### Crystals that contain zinc: search by band gap

Which of the 13 crystals that contain zinc has a band gap of 4.4 eV, to within 0.2 eV? Calculations with HSE06@PBE in GPAW 26.7.0 answer this, taking one candidate at a time. Before the calculations reported here, each structure was relaxed using PBE.

The mean atomic mass of each candidate is already known and is listed below.

```
candidate	mean atomic mass (u)
ZnCd3Te2S2 (Pm)	90.24
Zn3SeS2 (C222)	56.54
LiZnF3 (Cmcm)	25.86
CaZn3O4 (Amm2)	37.53
Mg5ZnO6 (R3)	23.57
Ca2ZnO3 (Immm)	32.26
CaZnF4 (P4/mmm)	30.24
Zn6Te4SeS (C222)	84.48
Mg3ZnO4 (P3m1)	25.29
CaZnCd2O4 (Cm)	49.28
MgZnO2 (P4/nmm)	30.42
Zn2Cd3Te2Se2S (Cm)	91.32
Zn2CdTeSe2 (P3m1)	88.12
```

For crystals that contain zinc, earlier results indicate that the band gap is mostly smaller where the mean atomic mass is higher. The search uses this as a guide.

Zn6Te4SeS is calculated first. Its band gap is 1.8 eV.

Too low. Next: CaZnCd2O4, with a lower mean atomic mass (49.28 u). Result: 2.0 eV.

The value is below the target, which calls for a lower mean atomic mass. Mg5ZnO6, at 23.57 u, gives 4.5 eV.

The tolerance is met, and this crystal is the one looked for. The search took three runs.